# Adjustment of pressure to reach a chosen density for LaAl2BiO6 (P4_2/mcm)

For LaAl2BiO6 (P4_2/mcm), the pressure is sought at which the density comes to 8.01 g/cm³, with a tolerance of 0.03 g/cm³. Each run uses PBEsol as implemented in the unnamed plane-wave code. The available runs are restricted to the settings 0, 4, 8, 12 and 16 GPa.

Starting at 0 GPa, the calculation returns 7.70 g/cm³. It is known that pressure raises the density. With the present value too low, the appropriate next setting is 8 GPa, and it gives 7.99 g/cm³. The result agrees with the target of 8.01 g/cm³ within the tolerance, so no further run is needed.